We search 9 crystals of space group P4/mbm for a formation energy of -0.992 eV/atom, with a tolerance of 0.040 eV/atom, calculating one candidate at a time with r2SCAN+rVV10 in VASP. Earlier calculations give the volume per atom of each candidate, as listed in the table below.

```
candidate  volume per atom (Å³)
SrHfO3                   13.529
Lu2Pd2Sn                 20.603
Mo3C2                    10.957
Lu2Pd2Pb                 21.122
Al2Mo3                   15.111
Mo3B2                    11.339
Zr2TiSi2                 17.597
TiTa2Si2                 15.300
TiNb2Si2                 15.547
```

Among crystals of space group P4/mbm, a larger volume per atom has mostly gone with a lower formation energy in earlier results. This helps us decide which candidate to try.

1. The search begins with TiNb2Si2, for which the result is -0.829 eV/atom.
2. This is too high, so the next candidate should have a larger volume per atom: Zr2TiSi2, with 17.597 Å³. It gives -0.912 eV/atom.
3. A straight line through the last two results puts the target at a volume per atom of about 19.573 Å³. Of the remaining candidates, Lu2Pd2Sn comes nearest (20.603 Å³), and it gives -0.968 eV/atom.

Lu2Pd2Sn gives -0.968 eV/atom, which meets the target of -0.992 eV/atom. That completes the search after three runs.